Using the unnamed code with LDA, I determine at which biaxial strain in the (10-10) plane the strain normal to the plane of In4As3N (R3m) is -1.020 %, to within 0.200 %. The set of settings I can compute is fixed to -2.4, -1.2, +1.2 and +2.4 %, and no other setting can be checked.

I start at -1.2 %. The result is 1.273 %. So far the value is too high. It is known that a crystal that is stretched in a plane usually gets thinner across it. I therefore choose +1.2 % as the next setting and obtain -1.150 %. With this the target is met, and I close the search after two runs. Interpolating the results, exactly -1.020 % corresponds to about +1.07 %.